Runs in VASP 6.6.1 with SCAN are used to find the pressure at which the lattice parameter c of Tc (hcp) comes to 4.2953 Å, to within 0.0040 Å. No setting other than 0, 5, 10 and 20 GPa can be run.

First run at 0 GPa: the result is 4.3737 Å.

10 GPa is tried next because the value so far is too high and pressure usually shortens the lattice parameters. The result is 4.3342 Å.

The last two runs, joined by a straight line, point to about 19.8 GPa. The run is made at 20 GPa, the nearest setting, and gives 4.2980 Å.

This is close enough, and the search ends.